The aim is to find the pressure that gives ZnTe (zinc blende) a minimum direct gap of 1.38 eV, to within 0.02 eV. Runs with PBEsol in VASP settle the question. Runs are available only at the following settings: 0, 1.5, 3 and 4.5 GPa.

The search starts at 4.5 GPa, which gives 1.60 eV.

Since the first value, taken at one end of the available settings, was too high, the remaining candidates all lie on a single side. Next comes 3 GPa, and it gives 1.49 eV.

A linear estimate from the last two runs points to about 1.5 GPa. The run is made at 1.5 GPa, the nearest available setting, and yields 1.37 eV.

This result is close enough to the target of 1.38 eV, and the search stops after three runs.